The question here is which of 12 crystals that contain nickel reaches a Debye temperature of 368.7 K, within 7.0 K. Candidates are calculated one after the other with EAM, using LAMMPS.

Previous calculations provide the volume per atom of each candidate. They are summarised in the table below.

| candidate | structure | volume per atom (Å³) |
|---|---|---|
| Co3NiCu2 | C2/m | 11.30 |
| Al4NiPt | I422 | 16.08 |
| Co3NiCu | R3m | 11.22 |
| FeNi4Pd | P-3m1 | 11.84 |
| FeCoNi2 | Pmm2 | 11.15 |
| Co3Ni3Cu2 | Pmm2 | 11.20 |
| FeCoNi | Amm2 | 11.19 |
| CoNi2Cu | P3m1 | 11.25 |
| FeNi2Au | Pmma | 12.63 |
| NiPd | Pmmn | 13.15 |
| NiPdPt2 | Pmmm | 13.82 |
| Fe2CoNiPd2 | Amm2 | 12.68 |

Within crystals that contain nickel, previous results show an opposite trend between the two properties: as the volume per atom increases, the Debye temperature mostly decreases. The next candidate is chosen with this in mind. The first candidate is Al4NiPt, and its Debye temperature comes out as 149.5 K. The last result is too low, so a crystal with a smaller volume per atom is next: FeNi4Pd, whose volume per atom is 11.84 Å³. It gives 367.9 K. This crystal fits the search, and no further candidates are needed.